# Biaxial strain in the (0001) plane needed for a target volume per atom of FeNiPt (P3m1)

Aim: find the biaxial strain in the (0001) plane at which the volume per atom of FeNiPt (P3m1) reaches 12.905 Å³, within 0.020 Å³. Calculations with PBEsol in VASP answer this. Only the settings 0, +1, +2 and +3 % can be computed.

The first run, at 0 %, gives 12.589 Å³.

The value so far is too low. Since stretching a crystal usually gives it more volume, the next setting is +2 %. It gives 12.909 Å³.

This matches 12.905 Å³ within the tolerance. The search stops after two runs.